We want to find the biaxial strain in the (001) plane at which Au (fcc) has a volume per atom of 18.069 Å³, within 0.006 Å³. The runs are done with PBE, using VASP. The calculations are limited to a fixed set of settings, namely 0, +1.5, +3 and +4.5 %, and no values in between are available.

The first run, at 0 %, gives 17.943 Å³. The value so far is too low. Since stretching a crystal usually gives it more volume, the next setting should lie on the side this indicates, and so we take +1.5 %, which gives 17.980 Å³. A straight line through the last two runs reaches the target at about +5.1 %. The nearest available setting is +4.5 %, and it gives 18.073 Å³. That lies within the tolerance of the target, so the search ends here.

Set out in sequence, the runs just described are as follows.

| strain (%) | volume per atom (Å³) |
|---|---|
| 0 | 17.943 |
| 1.5 | 17.980 |
| 4.5 | 18.073 |